Lattice parameter a of Ge6TeSe5 (C2/m) as a function of pressure

At which pressure does the lattice parameter a of Ge6TeSe5 (C2/m) reach 17.55 Å, within 0.01 Å? This is determined by calculations with WC in SIESTA. No settings other than 0, 0.5, 1 and 2 GPa were considered in the calculations.

At 0 GPa, the first run yields 17.60 Å. The next run used 0.5 GPa, which gave 17.54 Å. This setting was chosen on the side indicated by physics, since pressure usually shortens the lattice parameters and the preceding value was too high.

The deviation from the target is within the tolerance. The search was therefore closed. By interpolation between the runs, a value of exactly 17.55 Å corresponds to about 0.417 GPa.